Search among films with (11-20) faces by electron affinity

Sought is the one among 10 films with (11-20) faces whose electron affinity equals 3.98 eV within 0.04 eV. Each candidate is calculated in turn with LDA using SIESTA 5.4.2. The crystal structures were relaxed with r2SCAN before these calculations.

Earlier calculations give the following values of band gap for the candidates.

```
candidate,crystal structure,film,band gap (eV)
GeSnSeS(11-20),R3m,4.0 Å,1.1
SiGe(11-20),wurtzite,"7.9 Å, H-capped",1.7
CuSiAsS(11-20),R3m,9.4 Å,0.3
Ga2InB2Sb5(11-20),R3m,4.1 Å,1.1
ZnCdTe2(11-20),P3m1,11.0 Å,1.6
ZnCd4Te4Se(11-20),R3m,6.7 Å,1.5
YAlO3(11-20),R-3c,5.3 Å,4.1
ScInCu2O4(11-20),P-3m1,6.5 Å,0.7
MgZn2Cd2Te5(11-20),R3m,8.9 Å,1.8
Si(11-20),R-3,"11.7 Å, H-capped",0.6
```

Since earlier results for films with (11-20) faces show a smaller electron affinity mostly where the band gap is larger, the candidates are chosen with this in mind.

The search begins with Ga2InB2Sb5(11-20), which gives 4.03 eV.

For ZnCd4Te4Se(11-20), chosen for its larger band gap of 1.5 eV after a result that was too high, the calculation gives 4.01 eV.

That is close enough to 3.98 eV, so the search stops after two runs.